**Locating a prescribed volume per atom within crystals that contain oxygen**

Which of 14 crystals that contain oxygen has a volume per atom of 10.0 Å³, within 0.2 Å³? The volume per atom is calculated with MACE-MPA-0 in MACE, one candidate at a time.

The mean atomic mass of every candidate is already known and is listed below.

```
candidate             mean atomic mass (u)
La2GaRuO6 (I4/m)                      54.5
LaAl2BiO6 (Imm2)                      49.8
Mg3NiO4 (Pm-3m)                       24.5
Sr4ZrHfTi2O12 (Pmm2)                  45.4
NaHfTiBiO6 (F-43m)                    55.4
Sc3GaO6 (Cm)                          30.1
Ba4SrSn5O15 (P4/mmm)                  58.8
InAg5BiO6 (P312)                      73.8
HfO2 (P4_2/nmc)                       70.2
V2O3 (Pnma)                           30.0
NbAg2BiO6 (R3)                        61.4
Sr2HfTaO6 (I4/m)                      63.1
ZrTiO4 (P2/c)                         33.8
ScTaGeO (P-6m2)                       78.6
```

The choice of the next candidate follows a trend from earlier results for crystals that contain oxygen: where the mean atomic mass is higher, the volume per atom is mostly larger as well.

1. First, LaAl2BiO6 is calculated. Result: 11.3 Å³.
2. Since the value is above the target, the search moves to a lower mean atomic mass. ZrTiO4, at 33.8 u, yields 13.4 Å³.
3. With ZrTiO4, the value moved away from the target instead of toward it. The mean atomic mass is only a rough guide. The search proceeds. Since the value is above the target, the search moves to a lower mean atomic mass. Mg3NiO4, at 24.5 u, yields 9.6 Å³.
4. The last two results define a straight line that reaches the target at a mean atomic mass of about 25.5 u. The next candidate, V2O3 (30.0 u), gives 10.0 Å³.

The crystal meets the criterion, so no further candidate is needed. Total: four runs.